Picking from crystals of space group Im-3m a crystal with the right volume per atom

Here is the search for a volume per atom of 17.84 Å³, within 0.60 Å³, among 14 crystals of space group Im-3m. The volume per atom was calculated for one candidate at a time, with PBE in VASP. The mean atomic mass of every candidate is already known and is listed below.

| candidate | mean atomic mass (u) |
|---|---|
| Li7B | 7.42 |
| Pb3O | 159.40 |
| WSi4 | 59.24 |
| Cd3Pb4Te | 161.70 |
| As4S | 66.35 |
| Al5C3 | 21.37 |
| ScSi6 | 30.50 |
| Rb4O | 71.57 |
| Si7B | 25.93 |
| WS3 | 70.00 |
| InAs3 | 84.90 |
| Mg4CdS3 | 38.23 |
| Sc4Ta | 72.15 |
| GaSb4 | 111.35 |

I chose candidates with one trend in mind: in earlier results for crystals of space group Im-3m, those with a higher mean atomic mass tend to have a larger volume per atom.

For Li7B, the first candidate, the volume per atom came out as 14.95 Å³. Too low, so I moved to a crystal with a higher mean atomic mass, namely Al5C3 (21.37 u), which gave 12.02 Å³. With Al5C3 the search went backwards, despite the rule of thumb, so the mean atomic mass evidently isn't everything. Being below the target, this pointed towards a higher mean atomic mass, so I took WSi4 next, with a mean atomic mass of 59.24 u, and got 17.88 Å³. So this is the crystal in question, and the search ended after three runs.